Among 8 crystals of space group R3m that contain arsenic, we search for one whose minimum direct gap is 1.66 eV within 0.09 eV. The candidates are calculated one by one with HSE03, using VASP. Before these calculations, the structures were relaxed with a different method, PBE.

We start from the known mean atomic mass of each candidate, listed here.

```
candidate,mean atomic mass (u)
Al2AsP,39.96
AlBSbAs,58.62
In2AsP,83.88
AlInSbAs,84.62
Al5As2P3,37.77
Ga4As3P,66.83
BeSnAs2,69.39
BeSiAs2,46.74
```

In crystals of space group R3m that contain arsenic, as earlier results show, the minimum direct gap mostly decreases as the mean atomic mass becomes higher. This served as our guide in the search.

1. First we calculate Al2AsP and obtain 2.71 eV.
2. The result is above the target. We therefore pick AlBSbAs, whose mean atomic mass is higher at 58.62 u, and obtain 1.63 eV.

Since this crystal meets the target, we stop here.